The goal: among 15 crystals of space group Pm-3m, find a transverse speed of sound of 3.6 km/s. Within 0.1 km/s is fine. The transverse speed of sound comes from MACE-MPA-0, run in MACE, candidate by candidate.

Earlier calculations gave the volume per atom for every candidate. The table lists them.

```
candidate	volume per atom (Å³)
Mg3CdO4	11.0
Hf3CrN4	11.1
CdPb3S4	25.8
Sc3BBi	20.5
Sc4CN3	12.0
Yb4SO3	15.8
Hf4O	18.0
Ca4SeO3	17.9
ZrHf3C4	12.7
ZrHf3N4	11.8
Ca3PN	21.3
Nb15Al	18.1
SnPb3O	26.1
MgZn3O4	10.1
La3YN	28.6
```

Here is a useful trend. Among crystals of space group Pm-3m, when the volume per atom is larger, the transverse speed of sound is mostly lower. Earlier results show this. We follow it.

Start with Sc3BBi. It comes out at 3.0 km/s. Below target. Next is Hf4O, whose volume per atom is smaller, at 18.0 Å³. We get 2.0 km/s. The rule of thumb didn't hold for Hf4O. Its result is further from the target. The volume per atom alone doesn't decide it. We carry on. A smaller volume per atom is needed, and MgZn3O4 (10.1 Å³) is calculated next, returning 3.6 km/s. That is close enough to 3.6 km/s. We are done after three runs.